Work function of BaSi2 (P-3m1) as a function of thickness of a film with (11-20) faces

Search over thickness of a film with (11-20) faces for BaSi2 (P-3m1). Target work function: 3.40 eV ± 0.01 eV. Method LDA, program PySCF. These calculations start from structures relaxed with PBEsol. The grid of settings is fixed at 4, 6.1, 8.1 and 10.1 Å, so every run has to use one of these.

Starting at 4 Å: 3.55 eV.

Too high on the first run, which already used an extreme setting. The search can only continue on the opposite side. 6.1 Å gives 3.52 eV.

Right direction, not far enough. Next run at 8.1 Å: 3.47 eV.

The step went the right way but too little. At 10.1 Å the result is 3.39 eV.

This is within tolerance of the target, so the search ends.